Goal: among 11 elemental crystals, one with a Drude plasma energy of 7.31 eV, within 0.20 eV. Candidates run one by one with PBEsol in SIESTA. Fermi velocity for each candidate, from earlier calculations:

```
candidate,structure,mean Fermi velocity (×10⁵ m/s)
Sn,bcc,14.8
Y,fcc,3.8
Hf,fcc,4.9
Au,fcc,13.8
La,fcc,4.8
Sn,I4_1/amd,13.0
La,hcp,3.7
Li,bcc,8.4
Cr,bcc,5.5
Os,hcp,8.0
W,bcc,8.3
```

Earlier results for elemental crystals show that those with a higher Fermi velocity mostly have a higher Drude plasma energy. This guides the choice.

Run 1 is Os, with Drude plasma energy at 8.57 eV. The result is too high, so Cr follows, its Fermi velocity lower at 5.5 ×10⁵ m/s. Result 7.31 eV. This crystal meets the target of 7.31 eV within tolerance. Search ends.